### Picking a crystal with a set maximum atomic spin moment from films that contain nickel

To find a crystal among 12 films that contain nickel with a maximum atomic spin moment of 2.8 μB (within 0.1 μB), I calculated candidates one at a time using vdW-DF-C09 in SIESTA 5.4.2. Before these runs, all structures were relaxed with PBEsol. From earlier calculations, the density of states near the Fermi level of each candidate is already known:

| candidate | crystal structure | film | DOS within 0.2 eV of the Fermi level (states/eV per atom) |
|---|---|---|---|
| Al5Fe2Ni7(110) | – | 14 Å, Fe at the surface | 0.646 |
| NiPd(100) | – | 13 Å, Pd at the surface | 1.624 |
| Ni3Pd2Pt(100) | – | 13 Å, Pt at the surface | 1.712 |
| Mn2NiPd(110) | P4/mmm | 4.1 Å | 0.584 |
| NiCu(100) | C2/m | 12.1 Å | 1.133 |
| Co3Ni2Ir(10-10) | P-3m1 | 8.8 Å | 1.329 |
| FeNi(001) | C2/m | 17.0 Å | 0.882 |
| FeNi3(111) | Cu3Au type | 4.0 Å | 1.151 |
| NiAu(001) | C2/m | 4.3 Å | 1.532 |
| Ni3AuPd2(100) | – | 13 Å, Au at the surface | 1.468 |
| Ni3CuPd2(100) | – | 13 Å, Cu at the surface | 1.466 |
| MnGaNi2(100) | I4/mmm | 7.5 Å | 0.754 |

The choice is guided by a trend seen in earlier results for films that contain nickel: a higher density of states near the Fermi level mostly goes with a smaller maximum atomic spin moment. First up is Ni3Pd2Pt(100), which gives 0.9 μB. The value falls short, so the choice falls on FeNi3(111), which has a lower density of states near the Fermi level of 1.151 states/eV per atom. It gives 2.8 μB. So FeNi3(111) does it, giving 2.8 μB, after two runs.